Calculations with PBEsol in the unnamed plane-wave code are used to find out at which thickness of a film with (110) faces the mean nearest-neighbour distance of SrCl2 (fluorite) equals 2.927 Å, within 0.001 Å. Only the following settings are available for runs: 7.3, 12.2, 17.1 and 22 Å.

We begin at 17.1 Å and obtain 2.937 Å. Too high, but a single point says nothing about the slope. We therefore run at 7.3 Å, which gives 2.921 Å. Between 7.3 Å and 17.1 Å the value must pass the target. Trying 12.2 Å, we get 2.926 Å. The value falls within the tolerance, so no further runs are needed. In all, the search took three runs.